The target is a minimum direct gap of 1.192 eV for ZnSnO3 (R-3), with an accepted deviation of 0.010 eV. The required biaxial strain in the (0001) plane is found from a series of PBEsol calculations in VASP. Runs are restricted to the settings 0, +1, +2 and +3 %.

A first calculation at 0 % yields 1.464 eV. Because the first run was placed at the end of the available range and its value was too high, the search is restricted to the settings on one side. The next run uses +1 %, and 1.386 eV is obtained. A straight line through the last two runs reaches the target at about +3.5 %. The nearest available setting, +3 %, is used next and gives 1.193 eV. With this result inside the tolerance, the search is complete after three runs.